The share of Ga replaced by Al at which Ga3InAs4 (P-43m) reaches a set density

The task is to find the share of Ga replaced by Al at which the density of Ga3InAs4 (P-43m) reaches 4.5 g/cm³, within 0.1 g/cm³. Calculations with r2SCAN+D3(BJ)-ATM in the unnamed plane-wave code answer this. Calculations are available only at 0, 16.7, 83.3 and 100 %.

At 100 %, the first run gives 4.3 g/cm³. The first run used an extreme setting. Its value was too low. Only settings on one side remain. The next run uses 83.3 %. It gives 4.5 g/cm³. The target of 4.5 g/cm³ is reached within the tolerance. The search ends after two runs.